Task: find which of 12 crystals of space group Immm that contain selenium has a mean nearest-neighbour distance of 2.9250 Å, within 0.0100 Å. The mean nearest-neighbour distance is calculated for one candidate at a time with MACE-MPA-0 in MACE 0.3.16. The mean atomic mass is available for all candidates beforehand:

```
candidate   mean atomic mass (u)
MgCd2Se3                   81.01
CdPb2Se2S                 119.47
Pb3Te2Se                  159.30
ZrHf2Se6                  102.45
Ge5SeS4                    57.04
HgPb2TeSe2                150.09
GaSbSe3                    85.68
Pb5SeS4                   124.32
MgPb2TeSe2                120.71
Sn5SeS4                    80.08
ZnPb2TeSe2                127.55
GePb2Se2S                 112.84
```

For crystals of space group Immm that contain selenium, the mean nearest-neighbour distance is mostly larger where the mean atomic mass is higher, according to earlier results. The next candidate is chosen on this basis.

First, MgCd2Se3 is calculated. Its mean nearest-neighbour distance is 2.8088 Å. Next, with a higher mean atomic mass: ZrHf2Se6 (102.45 u), giving 2.7695 Å. For ZrHf2Se6, the result moved the wrong way despite its mean atomic mass, so the rule of thumb is not exact. The search goes on. Next, with a higher mean atomic mass: HgPb2TeSe2 (150.09 u), giving 3.0336 Å. The linear estimate from the last two results is a mean atomic mass of about 130.50 u. The closest candidate left is ZnPb2TeSe2, at 127.55 u, which gives 2.9243 Å. The search stops here, since this crystal matches 2.9250 Å.